Searching single layers for a target electron affinity

Among 15 single layers, the question is which has an electron affinity of 4.977 eV, within 0.100 eV. To answer it, candidates are calculated in turn with r2SCAN+rVV10 in VASP. The crystal structures were relaxed beforehand with rev-vdW-DF2, a different method from the one used for the values here.

Previous calculations provide the band gap of each candidate. They are listed in the table below.

```
candidate,band gap (eV)
PtSnSe4,1.63
GeSnBi4Te8,0.89
ZrSn2Se6,0.55
WMoSe4,1.62
NiPtO4,0.73
SnSe,1.14
SnO,3.35
Ni2BrCl3,1.95
WTeSe,1.30
Sc2Ge2Se5,1.14
Tl2O,1.26
SnSO4,4.80
SnPbO2,2.91
MnCdCl4,3.16
PbSb2Te4,1.01
```

Earlier data on single layers show a tendency that helps here. Those with a larger band gap mostly have a smaller electron affinity, and the next candidate is chosen accordingly.

The first calculation, for MnCdCl4, gives an electron affinity of 3.818 eV.

The result falls short, and the next choice is Ni2BrCl3, whose band gap of 1.95 eV is smaller. It yields 4.979 eV.

With this result the search is complete, and this is the crystal that was looked for.